At which biaxial strain in the (0001) plane does the c-axis product of resistivity and mean free path of Zr (hcp) reach 10.145 ×10⁻¹⁶ Ω m², within 0.100 ×10⁻¹⁶ Ω m²? Runs with PBEsol in the unnamed code answer this. The available settings are -1, 0, +1 and +2 %. No other setting can be run.

Starting at 0 %, the result is 9.336 ×10⁻¹⁶ Ω m². Too low, but the direction is not yet clear from a single run. A second run at -1 % gives 8.864 ×10⁻¹⁶ Ω m².

Drawing a straight line through the last two results puts the target near +1.7 %. The run at +2 %, the nearest setting, gives 11.097 ×10⁻¹⁶ Ω m². A straight line through the last two runs reaches the target at about +0.7 %. The nearest available setting, +1 %, gives 10.098 ×10⁻¹⁶ Ω m². This meets the target. The answer is +1 %, with 10.098 ×10⁻¹⁶ Ω m², found in four runs.

Each run mentioned above appears in the table below, listed in the order it was made.

| strain (%) | c-axis product of resistivity and mean free path (×10⁻¹⁶ Ω m²) |
|---|---|
| 0 | 9.336 |
| -1 | 8.864 |
| 2 | 11.097 |
| 1 | 10.098 |